Finding the biaxial strain in the (0001) plane that sets the in-plane stress of SiSe2 (P3_121)

We look for the biaxial strain in the (0001) plane at which SiSe2 (P3_121) has an in-plane stress of 0.5 GPa, within 0.1 GPa. The runs use PBEsol in GPAW. The search is limited to -1, -0.5, +0.5 and +1 %. Runs at other settings are not possible.

First run: +0.5 %, giving 0.3 GPa. The value so far is too low. Since more stretching needs more tensile stress, the next setting is +1 %. It gives 0.6 GPa. This is within the tolerance, so the search ends.